For 8 crystals of space group Cm, the aim was to find one with an effective hole mass of 0.15 mₑ, within 0.01 mₑ. The effective hole mass was obtained one candidate at a time, with PBEsol+D3(BJ) in GPAW. Structural relaxation had been carried out beforehand with r2SCAN.

The band gap of each candidate is known from earlier calculations and is listed below.

| candidate | band gap (eV) |
|---|---|
| AlGa2As2P | 1.292 |
| AlGa2In3P6 | 0.929 |
| AlGa2P3 | 1.413 |
| Al3In3AsP5 | 1.420 |
| AlInAs2 | 0.551 |
| AlInP2 | 1.514 |
| AlInAsP | 1.033 |
| Ga3InSbP3 | 0.391 |

Among crystals of space group Cm, earlier results indicate that the effective hole mass is mostly larger where the band gap is larger. This served as a guide in the search. The search was started with AlInP2, which gave 0.31 mₑ. The result exceeded the target, and AlInAs2, whose band gap was 0.551 eV, was chosen for its smaller band gap. It gave 0.13 mₑ. Too low, so the search moved to a larger band gap, choosing AlGa2In3P6 at 0.929 eV. It gave 0.19 mₑ. No crystal meeting the criteria was identified in three runs. A band gap in the range 0.551 eV to 0.929 eV is indicated by the results and by the rule used for the search, but no candidate that has not yet been tried lies in that range. The best result, 0.13 mₑ, was obtained for AlInAs2.